# Dependence of the density of states near the Fermi level of SiGe5Sn4 (Imm2) on the share of Sn replaced by Sb

Which share of Sn replaced by Sb brings the density of states near the Fermi level of SiGe5Sn4 (Imm2) to 0.118 states/eV per atom, within 0.008 states/eV per atom, was established by successive TPSS calculations with VASP 6.6.1. The crystal structures used in these calculations had previously been relaxed with r2SCAN. Calculations are available only at 0, 5, 12.5 and 25 %, so the search is confined to these settings.

The value obtained at 0 %, the starting point, is 0.101 states/eV per atom. With the first run placed at one end of the range of settings and its result too low, the remaining candidates all lay on one side, and the following run, at 5 %, gave 0.122 states/eV per atom. This is close enough to the target of 0.118 states/eV per atom, and the search ended after two runs. Interpolated between the runs, the setting for exactly 0.118 states/eV per atom lies at about 4.05 %.